## Tuning the volume per atom of NaAuF4 (I4/mcm) by biaxial strain in the (110) plane

The aim is to find the biaxial strain in the (110) plane at which the volume per atom of NaAuF4 (I4/mcm) reaches 14.818 Å³, within 0.030 Å³. This is determined with PBE calculations in Quantum ESPRESSO. Runs are available at -1, 0, +1 and +2 % and at no intermediate or further settings.

The run at +1 % is the first and gives 15.248 Å³. The result so far is too high. Since stretching a crystal usually gives it more volume, the next run used 0 %, which gave 15.028 Å³.

From the last two runs, a linear estimate gives roughly −1.0 %. The next run is therefore at −1 %, the nearest possible setting, and gives 14.815 Å³. The result is within the tolerance, which ends the search. In total, three runs were needed.